# Selection of films with (010) faces by ionisation energy

Which of 12 films with (010) faces has an ionisation energy of 8.64 eV, within 0.09 eV? The ionisation energy is calculated for one candidate at a time with LDA in VASP 6.6.1. The mean nearest-neighbour distance of each candidate, known from earlier calculations, is listed below.

\begin{tabular}{lrrr}
\hline
candidate & crystal structure & film & mean nearest-neighbour distance (Å) \\
\hline
TaSeN(010) & P2\_1/c & 5.7 Å & 2.13 \\
Li3Zn2SbO6(010) & C2/m & 4.5 Å & 1.93 \\
HfSiO4(010) & Cmmm & 9.7 Å & 1.84 \\
SiO2(010) & Cc & 4.3 Å & 1.63 \\
GaIn2AsP2(010) & Imm2 & 18.3 Å & 2.42 \\
Si2N2O(010) & Cmc2\_1 & 11.0 Å & 1.65 \\
BiSb3Te4S2(010) & Cm & 4.2 Å & 2.62 \\
LaYO3(010) & P2\_1/m & 3.7 Å & 2.16 \\
Ge2Sb2Se5(010) & Cm & 5.6 Å & 2.54 \\
Na2SO4(010) & Fddd & 9.5 Å & 1.72 \\
CsPbBr3(010) & Pnma & 6.7 Å & 2.95 \\
HfSnS3(010) & Pnma & 5.5 Å & 2.44 \\
\hline
\end{tabular}

Earlier results for films with (010) faces show that those with a larger mean nearest-neighbour distance mostly have a lower ionisation energy, which guides the choice of candidates. The first candidate, HfSiO4(010), gives an ionisation energy of 7.07 eV. Since the value is too low, SiO2(010) follows, with its smaller mean nearest-neighbour distance of 1.63 Å. The result is 8.61 eV. This meets the target of 8.64 eV within the tolerance, so the crystal is the one looked for.